For HfTi5CN5 (Cm), the mean nearest-neighbour distance depends on the strain along [100] under uniaxial stress. We look for the setting that gives 2.1067 Å, within 0.0008 Å, using PBE in Quantum ESPRESSO. Runs can only be made at -1, -0.5, 0, +0.5 and +1 %.

The search begins at 0 %, and this run gives 2.1109 Å. Here the result is too high. Since stretching a crystal usually moves its atoms apart, we can tell where to look rather than guess. The next run uses −1 %, and it yields 2.1011 Å. A straight line through the last two runs reaches the target at about −0.43 %. The nearest available setting is −0.5 %, which gives 2.1069 Å. This meets the target of 2.1067 Å within the tolerance. The search took three runs.